This entry documents a search among 10 crystals of two elements for a density of 6.67 g/cm³ (tolerance 0.30 g/cm³), evaluating candidates individually with PBEsol in Quantum ESPRESSO 7.5. The following table gives the known mean atomic mass for all candidates.

```
candidate	structure	mean atomic mass (u)
CO2	P6_422	14.67
Pb6O	P-31c	179.89
TaNb	R-3m	136.93
Ag3Sn	Imm2	110.58
Ni2Pt	Immm	104.16
Nb2C	Pnma	65.94
TiGe2	Immm	64.38
Ge3N2	R3m	49.18
Rh3Te4	C2/m	117.02
CoAs	NiAs type	66.93
```

Earlier results for crystals of two elements show that those with a higher mean atomic mass mostly have a higher density. This guides the choice of the next candidate. The first calculation, for Ge3N2, yields 6.12 g/cm³. This result is too low. A crystal with a higher mean atomic mass is therefore next. This is TiGe2, with a mean atomic mass of 64.38 u. It gives 6.82 g/cm³. This crystal is the one that was sought, and the search ends here.